Searching crystals that contain arsenic for a wanted minimum direct gap

The question is which of 12 crystals that contain arsenic has a minimum direct gap of 2.67 eV, within 0.07 eV. The minimum direct gap is calculated with GLLB-SC in GPAW, one candidate at a time. The geometries come from a prior relaxation with PBEsol.

The candidates and their known mean atomic masses are as follows.

| candidate | structure | mean atomic mass (u) |
|---|---|---|
| Al7Ga2As6P3 | Cm | 48.4 |
| MgSiAs2 | Pna2_1 | 50.6 |
| Al2GaAs2P | P3m1 | 50.8 |
| Zn2Sn2AsP3 | C2 | 67.0 |
| Ga4SbAs2P3 | Cm | 64.3 |
| Li3As | P6_3/mmc | 23.9 |
| AlAs | zinc blende | 51.0 |
| AlIn2AsP2 | Imm2 | 65.6 |
| SrGa2As2 | P2_1/c | 75.4 |
| Cu6Hg3As4S12 | R3 | 66.7 |
| Ga5AsP4 | Cm | 54.7 |
| CaMg2As2 | P-3m1 | 47.7 |

Among crystals that contain arsenic, a higher mean atomic mass has mostly gone with a smaller minimum direct gap in earlier results. That guided the choice here.

The search begins with SrGa2As2, whose minimum direct gap is 2.14 eV.

Below the target. Cu6Hg3As4S12 has a lower mean atomic mass, 66.7 u, and gives 1.22 eV.

Against the rule of thumb, Cu6Hg3As4S12 moved the value away from the target. The mean atomic mass evidently does not decide alone. I continued from there. Since the value is too low, the next choice is CaMg2As2, whose mean atomic mass is lower at 47.7 u. The result is 3.05 eV.

A straight line through the last two results puts the target at a mean atomic mass of about 51.6 u. Of those left, AlAs comes nearest (51.0 u), and it gives 3.30 eV.

Contrary to expectation from mean atomic mass, the result for AlAs lies further from the target. The search continues with another candidate. Since the value is too high, the next choice is Ga4SbAs2P3, whose mean atomic mass is higher at 64.3 u. The result is 0.91 eV.

The linear estimate from the last two results is a mean atomic mass of about 54.5 u. The closest remaining candidate is Ga5AsP4, at 54.7 u, giving 2.62 eV.

This is the crystal I was looking for, so the search ends here.